We want the biaxial strain in the (0001) plane at which the density of AlInAs2 (R3m) comes to 4.728 g/cm³, give or take 0.007 g/cm³, and we are finding it with PBEsol in VASP 6.6.1. For now, the set of settings we can run is limited to -0.5, 0, +0.5 and +1 %.

First up is the run at 0 %, which gives 4.750 g/cm³.

So far the result is too high. Since stretching a crystal usually lowers its density, we moved to +0.5 % next, and that gave 4.716 g/cm³.

Settings 0 % and +0.5 % are neighbours, and the target of 4.728 g/cm³ lies between their results, but neither result is within the tolerance. The closest is +0.5 %, with 4.716 g/cm³. A straight line between the two results reaches 4.728 g/cm³ at about +0.32 %.